UPET calculations with PET-OMat-S guide the search. The target is a c-axis lattice thermal conductivity at 300 K of 124.0 W/(m K) for Be2C (antifluorite), within 4.0 W/(m K). We vary the biaxial strain in the (001) plane. The runs exist for -3, -1.5, +1.5 and +3 %, and for no other settings.

The first run, at +3 %, gives 68.3 W/(m K).
With the first run placed at the extreme end of the range and its result too low, the search could only move in one direction. +1.5 % was therefore tried next, giving 87.0 W/(m K).
We draw a straight line through the last two results. It hits the target near -1.5 %. We run at -1.5 %, the closest setting, and get 126.7 W/(m K).
The result is within the tolerance, so no further run is needed.